Using r2SCAN in VASP, we look for the biaxial strain in the (10-10) plane that brings the density of GaBO3 (R-3c) to 4.754 g/cm³, within 0.010 g/cm³. We're limited here, because the only settings available for a run are 0, +1, +2 and +3 %.

Beginning at 0 %, the result is 4.955 g/cm³. The value so far is too high, and since stretching a crystal usually lowers its density, the next setting to try is +1 %, which gives 4.888 g/cm³. A straight line through the last two runs reaches the target at about +3.0 %. The nearest setting we can use is +3 %, and it gives 4.753 g/cm³. That is close enough, and with three runs made the search is finished.